# Screening crystals that contain magnesium for a target formation energy

The aim of this search is to find which of 13 crystals that contain magnesium has a formation energy of -1.168 eV/atom, within 0.070 eV/atom. The formation energy is calculated for one candidate at a time with r2SCAN+D3(BJ) in VASP.

Earlier calculations give the following values of the mean nearest-neighbour distance for the candidates.

<table>
<tr><th>candidate</th><th>mean nearest-neighbour distance (Å)</th></tr>
<tr><td>MgZnO2 (P3m1)</td><td>1.9639</td></tr>
<tr><td>CaMg2Bi2 (P-3m1)</td><td>2.9842</td></tr>
<tr><td>Mg3HgSe2S2 (Cmm2)</td><td>2.4885</td></tr>
<tr><td>Mg3AsP (Pmm2)</td><td>2.5917</td></tr>
<tr><td>MgSnO2 (P2_1/m)</td><td>2.0221</td></tr>
<tr><td>Li2MgCdF6 (P4/mmm)</td><td>2.1313</td></tr>
<tr><td>Mg2SbS2 (P6_3/mmc)</td><td>2.5457</td></tr>
<tr><td>Mg3CdSe2S2 (Cmm2)</td><td>2.4864</td></tr>
<tr><td>Mg2Al2Te2S3 (P-3m1)</td><td>2.4191</td></tr>
<tr><td>BaMg2Bi2 (P-3m1)</td><td>3.0707</td></tr>
<tr><td>MgCdS2 (P3m1)</td><td>2.4618</td></tr>
<tr><td>SrMg2Bi2 (P-3m1)</td><td>3.0266</td></tr>
<tr><td>MgSiP2 (I-42d)</td><td>2.3125</td></tr>
</table>

For crystals that contain magnesium, a larger mean nearest-neighbour distance has mostly been accompanied by a higher formation energy in earlier results. This relation is used to direct the search. The search started from MgZnO2, for which the calculated formation energy is -2.319 eV/atom. The last result is too low, so a crystal with a larger mean nearest-neighbour distance was taken next: Mg2SbS2, with a mean nearest-neighbour distance of 2.5457 Å. It gave -0.672 eV/atom. From a linear estimate through the last two points, a mean nearest-neighbour distance of about 2.3705 Å is expected to meet the target. Mg2Al2Te2S3, with 2.4191 Å, lies closest, and it gave -1.195 eV/atom. This crystal is therefore the one sought, and the search is concluded after three runs.